We determine the biaxial strain in the (100) plane at which the volume per atom of SrTaNO2 (I4/mcm) reaches 13.1 Å³ to within 0.1 Å³, using PBEsol calculations performed with VASP 6.6.1. Calculations could be carried out only at 0, +1.5, +3 and +4.5 %.

We begin at 0 %, which gives 12.8 Å³. The value obtained so far is too low. Since stretching a crystal usually gives it more volume, the next run used +3 %, which gave 13.4 Å³.

The straight line through the preceding two runs meets the target at roughly +1.5 %. At the nearest available setting, +1.5 %, the result is 13.1 Å³. This falls within the tolerance, and the search is accordingly concluded.